### Finding the pressure that gives Ca2FeMoSi2 (P-4m2) a target mean nearest-neighbour distance

This search asks which pressure gives Ca2FeMoSi2 (P-4m2) a mean nearest-neighbour distance of 2.6076 Å, within 0.0020 Å. The calculations are done with PBEsol in GPAW. Runs can be done at 0, 1.5, 3 and 6 GPa, but not at any setting in between or beyond.

The first run, at 0 GPa, gives 2.6430 Å.
So far the value is too high. Since pressure usually brings the atoms closer together, the next setting to try is 3 GPa, which gives 2.6248 Å.
A straight line through the last two runs reaches the target at about 5.8 GPa. The nearest available setting is 6 GPa, which gives 2.6077 Å.
This result is close enough, so no further runs are needed.

Here is the full list of runs, kept in the order in which we made them.

```
pressure (GPa)  mean nearest-neighbour distance (Å)
0                                            2.6430
3                                            2.6248
6                                            2.6077
```